The aim here is to find the pressure at which Rb2S (antifluorite) has a mean nearest-neighbour distance of 3.1455 Å, within 0.0100 Å. The calculations use PBEsol in GPAW. Runs exist for 0, 2, 4 and 6 GPa and for no other settings.

The search begins at 0 GPa, with a result of 3.3193 Å.

So far the result is too high. We know that pressure usually brings the atoms closer together, so the search moves to 2 GPa. That run gives 3.2206 Å.

The last two points, joined by a straight line, hit the target at about 3.5 GPa. At 4 GPa, the nearest setting on offer, the result is 3.1507 Å.

This is close enough to the target of 3.1455 Å, and the search ends after three runs.